The question here is which of 11 crystals that contain sodium has a minimum direct gap of 3.38 eV, within 0.10 eV. I calculated the minimum direct gap for one candidate at a time with SCAN in GPAW 26.7.0. The crystal structures were relaxed beforehand with a different method, PBE. The mean atomic mass of each candidate is already known and is listed below.

```
candidate,mean atomic mass (u)
NaNbS2 (P6_3/mmc),45.00
Na2LiS3 (Amm2),24.85
CsNaICl (R3m),79.56
NaNO2 (Imm2),17.25
NaAuBr3 (C2/m),91.93
CsNa2S3 (Amm2),45.84
NaLi2TiCuSe4 (P-42m),51.57
NaNbSe2 (P6_3/mmc),68.46
NaHO (Cmcm),13.33
Na2Bi2SeS3 (Imm2),79.89
NaLiTaNbSe6 (R3),77.76
```

Earlier results show a tendency among crystals that contain sodium: a higher mean atomic mass mostly goes with a smaller minimum direct gap. This served as a guide for the choice.

A first calculation for NaLi2TiCuSe4 gave 2.09 eV.

This is too low, so I turned to a crystal with a lower mean atomic mass: NaNO2, whose mean atomic mass is 17.25 u. It gave 3.03 eV.

To bring the value up, I chose NaHO, whose mean atomic mass is lower at 13.33 u. Its result was 3.37 eV.

With this result inside the tolerance, this crystal is the one sought, found after three runs.